### Search over share of Sc replaced by Y for a set bulk modulus in ScN (rock salt)

Runs with PET-OMAD-S in UPET 0.3.1 are used to pin down the share of Sc replaced by Y at which the bulk modulus of ScN (rock salt) equals 157.22 GPa, to within 2.00 GPa. The set-up allows 0, 25, 75 and 100 % only, so any answer has to come from one of these.

A first calculation at 25 % comes out at 189.01 GPa.
The value is above the target. With only one point the direction is unknown, so we try 100 %, which gives 156.74 GPa.
That is within the tolerance of the target, so the search stops here after two runs.
For the record, interpolation gives about 98.9 % as the setting for exactly 157.22 GPa.